**Finding the share of Ga replaced by Al that gives GaAgO2 (R-3m) a specified mean nearest-neighbour distance**

The task is to find the share of Ga replaced by Al at which the mean nearest-neighbour distance of GaAgO2 (R-3m) reaches 2.052 Å, within 0.003 Å. This is answered by calculations with SevenNet-l3i5 in SevenNet. The settings for which runs can be made are limited to 0, 25, 50, 75 and 100 %. Values between or beyond these cannot be calculated.

At 25 %, the first calculation yields 2.013 Å.

As the value falls short of the target and one point gives no direction, a second calculation is carried out at 0 %. It yields 2.051 Å.

This result is acceptable within the tolerance, which ends the search.